Finding, among single layers, a crystal that meets a required electron affinity

We seek, among 13 single layers, a crystal with an electron affinity of 6.14 eV to within 0.04 eV. Each candidate is calculated in turn with LDA, using VASP 6.6.1. Before these calculations were made, the structures had been relaxed with a different method, PBE. The table below gives the band gap of every candidate, taken from earlier calculations.

| candidate | band gap (eV) |
|---|---|
| Hf6TeSeS10 | 0.563 |
| SrCdBr4 | 2.958 |
| ZnHgI4 | 1.867 |
| Sc2SnTe4 | 0.576 |
| CaCdBr4 | 3.100 |
| NbInS4 | 0.172 |
| MgSn2O3 | 2.035 |
| MoS3 | 1.121 |
| Sr3CaCd4Br16 | 2.998 |
| SrCa3Cd4Br16 | 3.084 |
| ZnHgCl4 | 2.351 |
| MgSnI4Br2 | 1.172 |
| SrCaCd2Br8 | 3.034 |

Earlier results for single layers show that those with a larger band gap mostly have a smaller electron affinity. This guides the choice among the candidates. The first candidate is SrCa3Cd4Br16, whose electron affinity comes out as 4.54 eV. As the last result is too low, we move to Sc2SnTe4, whose band gap is smaller at 0.576 eV, and obtain 4.80 eV. Being too low, this points towards a smaller band gap. The candidate NbInS4, with a band gap of 0.172 eV, gives 6.14 eV. That agrees with 6.14 eV within the tolerance, so this crystal is the one we were looking for.